We search 12 crystals of four elements for an effective hole mass of 2.00 mₑ within 0.06 mₑ, running r2SCAN in VASP for one candidate after another. Previous calculations provide the minimum direct gap of every candidate, as listed below.

```
candidate	minimum direct gap (eV)
Li4TiCO6 (C2)	4.70
MgPbSeS (P3m1)	1.98
SiGeSn2O8 (Cmm2)	2.28
NaCdBO3 (C2/c)	2.70
CaHgSO (P6_3mc)	1.17
CsLuBr2Cl2 (R3m)	4.91
HfSiGe2O8 (Cmmm)	3.00
Na2La2Si3O10 (I4/mmm)	4.33
YAgTeS (Pmm2)	0.89
ScTaPb2O6 (Amm2)	3.32
Ca3HfTi2O9 (P-3m1)	2.97
ScGa2InS6 (P-3m1)	0.42
```

The choice of candidate follows a trend seen in earlier results for crystals of four elements: a larger minimum direct gap mostly comes with a larger effective hole mass.

We start with ScGa2InS6. Its effective hole mass comes out as 0.22 mₑ. Below the target, so the search turns to a larger minimum direct gap. Li4TiCO6, at 4.70 eV, yields 2.04 mₑ. This is the crystal the search was looking for.